Goal: a density of 2.011 g/cm³, to within 0.400 g/cm³. The candidates are 13 crystals of two elements. PBEsol calculations in GPAW are run for one at a time.

The table lists the known mean atomic mass of each candidate:

| candidate | mean atomic mass (u) |
|---|---|
| NiCu7 (C2/m) | 62.94 |
| ZnF2 (fluorite) | 34.46 |
| CuO (P6_3/mmc) | 39.77 |
| MgAl (P4/mmm) | 25.64 |
| Zr2V (P-6m2) | 77.80 |
| GeF2 (P2_12_12_1) | 36.88 |
| AlW (Cmcm) | 105.41 |
| In4S (P-42_1c) | 98.27 |
| VSe (rock salt) | 64.96 |
| Ta4N5 (I4/m) | 88.20 |
| PtMo3 (Cu3Au type) | 120.73 |
| VMo7 (P4/mmm) | 90.32 |
| GaCo (CsCl type) | 64.33 |

The choice is guided by earlier results. In crystals of two elements, a higher mean atomic mass mostly comes with a higher density. The first candidate is NiCu7. Its density comes out at 9.271 g/cm³. The value is above the target. Next is MgAl, with a lower mean atomic mass of 25.64 u. It gives 2.256 g/cm³. It meets the tolerance. This crystal is the answer, found after two runs.